# Identification among crystals of two elements of a crystal with a given c-axis Drude plasma energy

The aim is to identify, among 16 crystals of two elements, one whose c-axis Drude plasma energy equals 2.875 eV within 0.300 eV. Each candidate is calculated separately in VASP using LDA. Previous calculations give the following values of the Fermi velocity for the candidates.

```
candidate  structure  mean Fermi velocity (×10⁵ m/s)
NbP          WC type                             3.3
PtIr            R-3m                             5.0
LaCu2         P6/mmm                             5.5
IrRu            R-3m                             7.2
TaP2          P6/mmm                             7.1
TiGa          P4/mmm                             4.2
RhW           P4/mmm                             7.8
CoW           P4/mmm                             5.2
MoP          WC type                             6.4
RhIr            R-3m                             6.3
NbAs         WC type                             3.4
HfH2          I4/mmm                             5.1
MgB2          P6/mmm                             8.5
NbW2          I4/mmm                             8.5
TaB2          P6/mmm                             9.1
NbMo2      CdI2 type                             7.7
```

In earlier results for crystals of two elements, those with a higher Fermi velocity have, for the most part, a higher c-axis Drude plasma energy. The selection of candidates takes this into account. Calculated first, NbMo2 gives a c-axis Drude plasma energy of 8.460 eV. With the value too high, NbAs is chosen next for its lower Fermi velocity of 3.4 ×10⁵ m/s. The calculation returns 2.616 eV. This is close enough to the target of 2.875 eV, and the search concludes with this crystal after two runs.